Search for a target density among crystals of two elements

Calculations with PBE in VASP, made for one candidate at a time, are used to identify which of 9 crystals of two elements has a density of 5.0 g/cm³, within 0.2 g/cm³.

Each candidate's mean atomic mass, known beforehand, is given in the following table.

```
candidate           mean atomic mass (u)
Ru2C (cubic Laves)                 71.38
Bi3Te2 (P-3m1)                    176.43
BAs (zinc blende)                  42.87
MoSe2 (fluorite)                   84.63
La3N2 (Pm-3m)                      88.95
AlH6 (P-6m2)                        4.72
CdMo (P4/nmm)                     104.18
Mg3Si (I4/mmm)                     25.25
Ti5Si (P4/mmm)                     44.57
```

Earlier results for crystals of two elements show that those with a higher mean atomic mass mostly have a higher density, and this guides the choice.

The first candidate is La3N2, with a calculated density of 6.4 g/cm³. The value is above the target. Moving to a lower mean atomic mass, the search turns to Ru2C (71.38 u), which gives 8.3 g/cm³. Against expectation from the mean atomic mass, the value for Ru2C lies further from the target. Other factors evidently play a part, and the search continues. Since the result exceeds the target, the next candidate is AlH6, with a lower mean atomic mass of 4.72 u. Its result is 1.2 g/cm³. Joining the last two results by a straight line gives a mean atomic mass of roughly 40.40 u for the target. With a mean atomic mass of 42.87 u, BAs is the closest of those left, and its result is 5.1 g/cm³. The result matches the target of 5.0 g/cm³ within the tolerance, so this is the crystal that was looked for.